This search finds the strain along [001] under uniaxial stress for which TiGa (P4/mmm) reaches a transverse strain of -0.81 %, with a tolerance of 0.08 %. Runs use PBEsol in VASP. The answer must come from runs at -2.4, -1.2, +1.2 and +2.4 %, since these are the only settings that can be computed.

Starting at -2.4 % gives 0.88 %. The current value is too high, and a crystal that is stretched in one direction usually shrinks across it. The search therefore moves to -1.2 %. The result there is 0.41 %. From a straight line through the last two points, the target lies near +1.9 %. At +2.4 %, the nearest setting, the result is -0.77 %. The result lies within the tolerance, and no further runs are needed.